## Screening crystals that contain silicon by minimum direct gap

This entry searches 12 crystals that contain silicon for one whose minimum direct gap is 0.90 eV to within 0.20 eV. Candidates are calculated one after another with PBE, using GPAW with local orbitals. All structures were first relaxed with r2SCAN, and the properties were then calculated on those geometries.

The mean atomic mass of every candidate is already known and is listed below.

| candidate | structure | mean atomic mass (u) |
|---|---|---|
| SiGe3 | Imm2 | 61.5 |
| Si7Ge3 | Imm2 | 41.4 |
| YScSi2O7 | C2 | 27.5 |
| Si2GeO6 | C222 | 25.0 |
| Zr2Si2SO7 | Cm | 31.9 |
| SiGe2 | P3m1 | 57.8 |
| Hf2Si2SO7 | Cm | 46.4 |
| Si3Ge | Pmn2_1 | 39.2 |
| Si3Ge | R3m | 39.2 |
| SrGaSiH | P3m1 | 46.6 |
| Si3GeO8 | P3 | 23.7 |
| Y2SiGeO7 | Cm | 35.5 |

Within crystals that contain silicon, previous results suggest that a higher mean atomic mass usually comes with a smaller minimum direct gap, so the mean atomic mass serves as a guide. The crystal Si3Ge (R3m) comes first, and its minimum direct gap turns out to be 1.19 eV. Since the result lies above the target, the next candidate should have a higher mean atomic mass. The crystal Hf2Si2SO7, with 46.4 u, gives 3.64 eV. The rule of thumb fails for Hf2Si2SO7, whose result lies further from the target than before. Evidently the mean atomic mass is not the only factor, and the search proceeds. Since the result lies above the target, the next candidate should have a higher mean atomic mass. The crystal SiGe3, with 61.5 u, gives 0.21 eV. By a linear estimate from the last two results, the target corresponds to a mean atomic mass near 58.5 u. The closest remaining candidate is SiGe2 (57.8 u), which yields 0.80 eV. This result lies within the tolerance, and the crystal is the one sought.